# Finding the biaxial strain in the (010) plane at which TiSnPb2O6 (Pmm2) reaches a chosen band gap

The aim here is to find the biaxial strain in the (010) plane at which the band gap of TiSnPb2O6 (Pmm2) reaches 1.594 eV, within 0.005 eV. This is done with calculations using vdW-DF-cx in SIESTA 5.4.2. For the relaxation of the crystal structures, PBE was used, a different method from the one behind these values. It should be kept in mind that runs are possible only at 0, +0.5, +1 and +1.5 %.

At 0 %, the first calculation gives 1.706 eV. Since the first result was too high and it came from the setting at the very end of the range, the search had to move in the only direction left. This led to +0.5 %, which gave 1.664 eV.

Drawing a straight line through the last two results puts the target at about +1.33 %. The closest available setting is +1.5 %, and there the value is 1.596 eV. Since this lies within the tolerance, no further runs are needed.